For a set of 8 crystals that contain tantalum, a candidate with an effective hole mass of 1.684 mₑ, within 0.080 mₑ, was sought. The calculations were performed with the unnamed code and r2SCAN+D3(BJ)-ATM, one candidate at a time. For each candidate, the minimum direct gap obtained in earlier calculations is summarized in the table below.

| candidate | structure | minimum direct gap (eV) |
|---|---|---|
| TaNbO5 | P1 | 3.233 |
| LaTaSi2O8 | I-4m2 | 3.568 |
| TaCuAg2Te4 | P-42m | 1.790 |
| LiTaTeO6 | Imma | 3.739 |
| ScHfTaO6 | P4_2nm | 4.041 |
| YTaSi2O8 | I-4m2 | 4.070 |
| TaNbAl2O8 | Cm | 4.374 |
| Ta2S5 | C2/c | 0.713 |

For crystals that contain tantalum, earlier results indicate that the effective hole mass is mostly larger when the minimum direct gap is larger. This relation was applied in selecting the candidates.

1. For LiTaTeO6, the first candidate, the effective hole mass was calculated as 1.324 mₑ.
2. The result lay below the target. Accordingly, a candidate with a larger minimum direct gap was selected, namely TaNbAl2O8 (4.374 eV), which gave 2.842 mₑ.
3. According to a linear estimate, the target corresponded to a minimum direct gap of about 3.890 eV. The next candidate was ScHfTaO6 (4.041 eV), which gave 2.064 mₑ.

The search was ended without a match after three runs. From the results obtained and the rule used to guide the search, the wanted crystal would be expected to have a minimum direct gap between 3.739 eV and 4.041 eV, but none of the untried candidates falls within this interval. The closest value was found for LiTaTeO6, at 1.324 mₑ.